We want the biaxial strain in the (010) plane at which K2Se3 (Cmc2_1) has a volume per atom of 26.5 Å³. A tolerance of 0.1 Å³ is allowed. The runs use LDA in VASP 6.6.1. The setting is limited to a fixed set. It can take -3, -2, -1 and 0 %, and nothing in between.

We start at 0 %. The result is 27.3 Å³.

So far the value is too high. Physics helps here: stretching a crystal usually gives it more volume. The next run therefore uses -1 % and gives 27.0 Å³.

Draw a straight line through the last two points. It hits the target near -2.7 %. The next run is at -3 % and gives 26.5 Å³.

Close enough. The search stops after three runs.